Aim: to find the biaxial strain in the (0001) plane at which the in-plane stress of NiS (NiAs type) reaches −4.768 GPa, within 0.500 GPa. Method: PBE calculations in Quantum ESPRESSO. Only the settings -2.4, -1.2, +1.2 and +2.4 % are available for the calculations.

Starting at +2.4 %, the calculation yields 5.147 GPa.

At this stage the result is too high, and more stretching needs more tensile stress. Setting −1.2 % is therefore run next. It gives −2.741 GPa.

Drawing a straight line through the two latest results puts the target near −2.1 %, so the next run is at −2.4 %. It gives −5.062 GPa.

That lies within the tolerance, and no further runs are needed.

Each of the runs described is set out in the table that follows, in the order performed.

\begin{tabular}{lr}
\hline
strain (\%) & in-plane stress (GPa) \\
\hline
2.4 & 5.147 \\
-1.2 & -2.741 \\
-2.4 & -5.062 \\
\hline
\end{tabular}